# Mean nearest-neighbour distance of Mo2TeS3 (single layer) as a function of share of S replaced by Se

The runs below seek the share of S replaced by Se at which Mo2TeS3 (single layer) has a mean nearest-neighbour distance of 2.5606 Å, within 0.0060 Å. All of them were carried out with Stillinger-Weber in LAMMPS 22 Jul 2025. Runs can be carried out at 0, 16.7, 66.7, 83.3 and 100 % and at no other settings.

Starting at 83.3 %, the value obtained is 2.5284 Å. This is too low, and a single run does not show which way to move, so a second run is made at 16.7 %, which gives 2.4506 Å. The result moved in the wrong direction, so the next calculation is placed on the opposite side, at 100 %. It gives 2.5616 Å. With this the search was complete, since the result is within the tolerance.

For reference, the following table gives each of these runs in the sequence in which they were performed.

```
share replaced (%)  mean nearest-neighbour distance (Å)
83.3                                             2.5284
16.7                                             2.4506
100                                              2.5616
```